# Selecting from films that contain tungsten by density of states near the Fermi level

Among 11 films that contain tungsten, we look for one with a density of states near the Fermi level of 1.6 states/eV per atom within 0.1 states/eV per atom, calculating candidates one at a time with LDA in the unnamed code. From earlier calculations, the candidates have the following mean nearest-neighbour distances.

\begin{tabular}{lrrr}
\hline
candidate & crystal structure & film & mean nearest-neighbour distance (Å) \\
\hline
WMoN2(11-20) & P3m1 & 7.0 Å & 2.076 \\
Ti5WC6(100) & C2/m & 12.8 Å & 2.083 \\
NbWCN(010) & Cm & 7.3 Å & 2.092 \\
Ta5Nb2W7(100) & – & 11 Å, Nb at the surface & 2.676 \\
WSiGe(010) & Cmmm & 11.9 Å & 2.564 \\
WMoSi4(100) & Cmmm & 4.5 Å & 2.505 \\
CoRe2W(10-10) & – & 9 Å, W at the surface & 2.577 \\
TaW(100) & Cmmm & 6.4 Å & 2.623 \\
WMo2(10-10) & CdI2 type & 7.6 Å & 2.556 \\
TiWC2(11-20) & R-3m & 9.1 Å & 2.078 \\
TiW(100) & Cmmm & 6.3 Å & 2.591 \\
\hline
\end{tabular}

Among films that contain tungsten, a larger mean nearest-neighbour distance has mostly gone with a higher density of states near the Fermi level in earlier results. The choice is guided by this.

1. The first candidate, WMo2(10-10), gives 0.9 states/eV per atom.
2. The value falls short of the target, so TaW(100), with a larger mean nearest-neighbour distance of 2.623 Å, comes next and gives 1.6 states/eV per atom.

This result is within tolerance of the target, so this is the crystal sought.